Using PBE in VASP, runs on Co (hcp) are made at several values of thickness of a film with (10-10) faces until the mean nearest-neighbour distance comes to 2.432 Å, within 0.001 Å. No settings other than 6.5, 8.6, 10.8 and 13 Å could be computed in this series.

Starting at 8.6 Å, the calculation yielded 2.439 Å. As the value is too high and the direction is not yet known, a second point was calculated at 13 Å. The result was 2.450 Å. The change was in the wrong direction. A run at 6.5 Å, on the opposite side, gave 2.431 Å. The target is thus met within the tolerance, and the search concludes.